# Searching among crystals that contain indium for a crystal with a chosen shear modulus

Target for this search: a shear modulus of 30.61 GPa, within 0.50 GPa, among 8 crystals that contain indium. Candidates are calculated in turn with GFN1-xTB in tblite.

From earlier calculations, volume per atom is already known for each candidate:

```
candidate          volume per atom (Å³)
Al2In2AsP3 (Pmm2)                  23.7
In7As5P2 (R3m)                     27.6
Ga3InO6 (R3)                       11.1
Al3In2P5 (R3m)                     23.4
Al3In3AsP5 (P3m1)                  23.9
In4AsP3 (Amm2)                     26.9
Al2In3P5 (Imm2)                    24.2
In6SbAs3P2 (Cm)                    28.4
```

Guiding the choice is a rule from earlier results for crystals that contain indium: as volume per atom rises, shear modulus mostly falls.

For the first candidate, In4AsP3, the shear modulus comes out at 22.09 GPa.

Too low. Next is Al3In2P5, whose volume per atom of 23.4 Å³ is smaller, with a result of 30.37 GPa.

That matches 30.61 GPa closely enough, so the search stops after two runs.